Using HSE06 in the unnamed plane-wave code, we calculate the density of 14 crystals that contain tellurium one by one until a value of 5.49 g/cm³, within 0.10 g/cm³, is found. Below, each candidate is listed with its known mean atomic mass.

| candidate | structure | mean atomic mass (u) |
|---|---|---|
| Mg2CdHgTe4 | P3m1 | 109.0 |
| SnPb6Te7 | R-3m | 161.1 |
| MgCdTeS | Cm | 74.1 |
| HgTe | zinc blende | 164.1 |
| Al2HgTe4 | P-42m | 109.3 |
| Mn3CdTe4 | P-43m | 98.5 |
| Al2GaCd3Sb3Te3 | Cm | 100.7 |
| MgCd4Te4Se | R3m | 106.3 |
| Pb2TeS | Pmmm | 143.5 |
| ZnTe | zinc blende | 96.5 |
| TeO3 | R-3c | 43.9 |
| Mg2CdHg2Te5 | C222_1 | 120.0 |
| Mg5CdTe6 | Pm | 83.3 |
| HgPb2Te2Se | I4/mmm | 158.2 |

Earlier results for crystals that contain tellurium show that those with a higher mean atomic mass mostly have a higher density. This guides the choice of candidates. As the first candidate, MgCd4Te4Se has a density of 5.24 g/cm³. Since the result falls short of the target, the next candidate has a higher mean atomic mass. This is Al2HgTe4 (109.3 u), which gives 5.55 g/cm³. With a result matching 5.49 g/cm³, this crystal is the one sought, identified after two runs.